The task is to find the thickness of a film with (001) faces at which VCr2O6 (P4_2/mnm) has a maximum atomic spin moment of 2.248 μB, to within 0.004 μB. The calculations use PBEsol in VASP. The calculations can be set up for the following settings and no others: 4.3, 8.6, 12.8 and 17.1 Å.

A first run at 17.1 Å returns 2.259 μB.

The first result, taken at an end of the range, was too high. This leaves only one direction open. Running with 8.6 Å gives 2.247 μB.

The result lies within the tolerance, and the target of 2.248 μB is met after two runs.